Screening crystals of space group I-4m2 for a given band gap

Here we search 10 crystals of space group I-4m2 for a band gap of 1.7 eV within 0.1 eV. We run G0W0@PBEsol calculations in VASP, one candidate after the other. Before these calculations, the structures had been relaxed with PBEsol, which is not the method used for the values here.

For every candidate we already know the mean atomic mass, as the following table shows.

```
candidate,mean atomic mass (u)
Hf2TiSiO8,46.7
AlGa2P3,43.2
AlGa2As2P,57.9
AlGa2As3,65.2
Al2GaP3,36.1
TiGeO4,30.7
YTaO4,55.6
Al2GaAs3,58.1
Al2GaN3,27.6
AlGa2SbAs2,73.0
```

Among crystals of space group I-4m2, a higher mean atomic mass has mostly gone with a smaller band gap in earlier results. This tells us where to look first.

For AlGa2SbAs2, our first candidate, the calculation gives 1.0 eV. Since we are below the target, we move to a lower mean atomic mass. The candidate is Al2GaAs3 (58.1 u), and it gives 1.9 eV. To bring the result down, we pick a crystal with a higher mean atomic mass, namely AlGa2As3 at 65.2 u. The calculation gives 1.7 eV. That is within the tolerance, so this crystal is the one we wanted.